Calculations with LDA, carried out in the unnamed code, are used to find the shear strain ε_xy that brings the band gap of BeTe (zinc blende) to 1.70 eV, within 0.01 eV. Calculations are available only at the following settings: 0, +0.29, +0.57, +0.86, +1.14, +1.43, +1.71 and +2 %.

At +1.14 %, the starting point, the result is 1.66 eV. Too low, and with only one point the trend is unknown. A run at +2 % gives 1.52 eV.

The last two runs, joined by a straight line, point to roughly +0.89 %. +0.86 % is the closest setting available and yields 1.70 eV. Here the result is close enough to 1.70 eV to fall within the tolerance, which ends the search.